The task is to find, among 8 crystals that contain gallium, one with a minimum direct gap of 0.433 eV, within 0.070 eV. Candidates are calculated one after another with PBE in Quantum ESPRESSO 7.5.

The mean atomic mass of each candidate is already known and is listed below.

```
candidate   structure  mean atomic mass (u)
LiGaC        P6_3/mmc                    30
YGaN2            R-3m                    47
Ga2SiO5          Pnnm                    31
Al2GaSbN2        P2_1                    46
Ga7InAs3P5         Cm                    61
Ga2SiGeO7          Cm                    32
Y6ScGaN8         C2/m                    48
Al2GaSb2As       Imm2                    74
```

We can use a trend from earlier results for crystals that contain gallium: those with a higher mean atomic mass mostly show a smaller minimum direct gap. The first candidate is Ga2SiO5, and its minimum direct gap comes out as 3.218 eV. Because the last result is too high, the next choice is Al2GaSb2As, a crystal with a higher mean atomic mass (74 u). It gives 0.417 eV. With this result inside the tolerance, the search stops here, after two runs.